# Setting the lattice parameter b of Na2Bi2SO3 (Imm2) by varying the pressure

In this section I look for the pressure that brings the lattice parameter b of Na2Bi2SO3 (Imm2) to 4.7627 Å, within 0.0020 Å, with calculations done in SIESTA at the PBE level. Only the settings 0, 1, 2 and 4 GPa were available for the runs.

A first run was made at 2 GPa and gave 4.7849 Å.
It is known that pressure usually shortens the lattice parameters. As the current value was too high, this pointed towards 4 GPa, and that run returned 4.7615 Å.
Since this result lies within the tolerance, the search was complete after two runs.